Among 11 crystals of space group Pmn2_1, we looked for one with a formation energy of -1.506 eV/atom, within 0.060 eV/atom. The formation energy was calculated with PBE in VASP, candidate by candidate.

We started from earlier results. The table gives the mean nearest-neighbour distance for each candidate.

| candidate | mean nearest-neighbour distance (Å) |
|---|---|
| In2SeS | 2.608 |
| MnFeNi2P2 | 2.217 |
| InCoAgSb | 2.630 |
| Sr2LiInSb2 | 3.073 |
| AlCoAgSb | 2.536 |
| TiCO4 | 1.511 |
| PdRuSi2 | 2.424 |
| TiVCo2Si2 | 2.359 |
| Al2PCl | 2.261 |
| RuAsP | 2.361 |
| HfGeO4 | 1.960 |

Earlier results for crystals of space group Pmn2_1 showed a pattern. Those with a larger mean nearest-neighbour distance mostly had a higher formation energy. This guided the choice. The first candidate was AlCoAgSb. Its formation energy came out as 0.022 eV/atom. The result was above the target. We chose TiCO4, whose mean nearest-neighbour distance was smaller at 1.511 Å. It gave -1.470 eV/atom. This crystal met the target of -1.506 eV/atom. The search ended.